For SiSn (zinc blende), which biaxial strain in the (111) plane gives a volume per atom of 27.93 Å³? A result within 0.04 Å³ counts. We find out with GFN1-xTB in tblite. Pick from -0.75, 0, +0.75 and +1.5 %. Those are the only settings we can run.

First run: at +0.75 %, we get 27.70 Å³. The last value was too low. Since stretching a crystal usually gives it more volume, the right move is toward +1.5 %. The result there is 27.94 Å³. This is close enough to the target of 27.93 Å³, and we stop after two runs. Between the runs, interpolation gives about +1.469 % for exactly 27.93 Å³.